In this exercise we ask at which biaxial strain in the (100) plane the volume per atom of MgScGaSnN4 (Pm) reaches 13.94 Å³, within 0.02 Å³. We answer the question with PBE calculations in VASP 6.6.1. For this task, the runs have been set up at 0, +1.2, +2.4 and +3.6 % and at no other settings.

Our first run is at 0 %, and it comes out at 13.77 Å³.
Our current result is too low, and we know that stretching a crystal usually gives it more volume. This tells us which side of the range to search, and the next run, with +2.4 %, gives 14.09 Å³.
Fitting a straight line through the last two runs, we expect the target at about +1.3 %, so the next run is at +1.2 %, the nearest possible setting. It gives 13.94 Å³.
That is close enough to the target of 13.94 Å³, and the search stops after three runs.